Target: a volume per atom of 16.285 Å³ ± 0.020 Å³ for Cu3Ag3Sn2 (Pmm2), by adjusting the biaxial strain in the (001) plane. Calculations: PET-OMAD-S, UPET. Only the settings -1, 0, +1 and +2 % are available for runs.

The first run, at 0 %, gives 16.067 Å³. The current result is too low, and stretching a crystal usually gives it more volume. The search therefore moves to +2 % and obtains 16.298 Å³. This meets the target of 16.285 Å³ within tolerance, and the search ends after two runs in total.